Which of 11 crystals of space group Fm-3m has an elastic constant C11 of 117 GPa, within 6 GPa? The candidates were calculated one at a time with EAM in LAMMPS to answer this. The table below lists the volume per atom of each candidate, as known from earlier calculations.

| candidate | volume per atom (Å³) |
|---|---|
| Al7Ag | 16.649 |
| FeNi6Pt | 11.069 |
| AlPd7 | 14.932 |
| Mg7Ti | 21.719 |
| FeCo6Pt | 11.393 |
| FeAg3 | 15.996 |
| Al7Pt | 15.710 |
| CuAu7 | 16.375 |
| Fe7Cu | 11.939 |
| AuPt7 | 15.286 |
| FeNi7 | 10.976 |

For crystals of space group Fm-3m, previous results indicate that the elastic constant C11 is mostly lower when the volume per atom is larger, and the search made use of this. The first calculation, for FeNi7, gives an elastic constant C11 of 224 GPa. Since the result lies above the target, the next candidate has a larger volume per atom. It is Al7Pt, at 15.710 Å³, and it gives 147 GPa. A straight line through the last two results puts the target at a volume per atom of about 17.554 Å³. Of the candidates left, Al7Ag comes nearest, at 16.649 Å³, and it gives 117 GPa. The value is close enough to 117 GPa to identify this crystal as the one sought, after three runs.